For TaNbV2O10 (Pm), we seek the biaxial strain in the (100) plane that yields a volume per atom of 12.6 Å³ to within 0.1 Å³, by means of PET-OMAD-S calculations in UPET. No settings other than -2.4, -1.2, 0, +1.2 and +2.4 % were included in the calculations.

At 0 %, the first run returns 12.9 Å³.
The present value is too high. Because stretching a crystal usually gives it more volume, the appropriate next setting is -2.4 %, and this yields 12.6 Å³.
The target is reproduced within the tolerance, and the search terminates at this point.